The aim is to find which of 10 crystals of three elements has a band gap of 1.3 eV, within 0.2 eV. The band gap is calculated with PBEsol in GPAW, one candidate at a time. All structures had first been relaxed using PBE, and these calculations start from the relaxed geometries. The table lists each candidate together with its mean atomic mass, which is already known.

| candidate | mean atomic mass (u) |
|---|---|
| TiGe2O6 (C2) | 32.1 |
| InCuTe2 (C2/m) | 108.4 |
| CeLuSn6 (P4/mmm) | 128.4 |
| HfSi4C5 (Cm) | 35.1 |
| HfMoS5 (I4mm) | 62.1 |
| FePdPt (P3m1) | 119.1 |
| ZnCdO2 (R3m) | 52.4 |
| KBiO2 (R-3m) | 70.0 |
| SiPbO4 (I4_1md) | 49.9 |
| YScO3 (R3c) | 36.4 |

The choice is guided by earlier results for crystals of three elements, in which a higher mean atomic mass was mostly accompanied by a smaller band gap.

The search begins with TiGe2O6, and the calculation gives 4.0 eV. Since the result is above the target, a crystal with a higher mean atomic mass is chosen next. This is KBiO2, whose mean atomic mass is 70.0 u, and its result is 0.8 eV. A straight line through the last two results places the target at a mean atomic mass of about 64.1 u. Of the remaining candidates, HfMoS5 comes nearest, with 62.1 u, and it gives 0.0 eV. With HfMoS5, the result moves away from the target rather than toward it. The mean atomic mass is evidently not all that counts, and further candidates are needed. Since the result is below the target, a crystal with a lower mean atomic mass is chosen next. This is HfSi4C5, whose mean atomic mass is 35.1 u, and its result is 1.3 eV. That result is within the tolerance, so this is the crystal that was sought.